For LiMg6GaO8 (P4/mmm), the strain along [110] under uniaxial stress is sought at which the static permittivity equals 17.4 within 0.2. The search uses PBE as implemented in VASP 6.6.1. The available runs are restricted to -2, -1, 0 and +1 %.

At 0 %, the starting point, the result is 16.0. This is below the target, and a single run does not show which way to move, so a second run is made at -2 %. It gives 14.3. Fitting a straight line to the last two results puts the target at roughly +1.6 %. The closest setting that can be used is +1 %, and it gives 17.4. This falls within tolerance, so the search is complete after three runs.